What pressure brings the density of Sr2ZnMoO6 (Fm-3m) to 5.71 g/cm³? We accept anything within 0.01 g/cm³ and find it with PBE calculations in CP2K. The list of possible settings is short: 0, 2.5, 5 and 7.5 GPa. Nothing outside that list can be run.

The first run is at 0 GPa, and it gives 5.52 g/cm³. The value so far is too low. We know that pressure raises the density, so the next setting should be on the side this points to. That is 5 GPa, and it gives 5.72 g/cm³. That is within the tolerance, and the search stops after two runs.